We seek the strain along [0001] under uniaxial stress at which the volume per atom of InAlSb2 (R3m) reaches 33.131 Å³ within 0.005 Å³, using calculations with CHGNet 0.3.0 in the chgnet package. The accessible settings are limited to -3, -2, -1 and 0 %.

At 0 %, the first run yields 33.158 Å³. The current value is too high, and stretching a crystal usually gives it more volume. Accordingly, -1 % is tried next and yields 33.130 Å³. This lies within tolerance, so the search stops after two runs.